I searched for the biaxial strain in the (001) plane that gave ScAs (rock salt) a strain normal to the plane of 0.486 % within 0.070 %, calculating each setting with PBE in GPAW. The set of settings open to calculation was -2, -1, +1 and +2 %, and nothing else.

I started at -1 %, which gave 0.335 %. Since a crystal that is stretched in a plane usually gets thinner across it and the current value was too low, the next run went to -2 %. That run gave 0.685 %. Neither -2 % nor -1 % gave a result within the tolerance, although these two neighbouring settings straddled 0.486 %. Interpolating linearly between them gave about -1.4 %. Of the two, -1 % came closest with 0.335 %.